This section determines, by calculation with PBEsol in VASP, the biaxial strain in the (0001) plane that gives PbSbAsO6 (P-31c) an in-plane stress of −7.8 GPa to within 0.7 GPa. At settings other than -2.4, -1.2, +1.2 and +2.4 %, no runs could be done.

At −1.2 %, the first calculation yields −3.6 GPa. It is known that more stretching needs more tensile stress. With the current value too high, the search therefore moves to −2.4 %, where the result is −7.4 GPa. This result is close enough to the target of −7.8 GPa, so the search stops here, after two runs in total.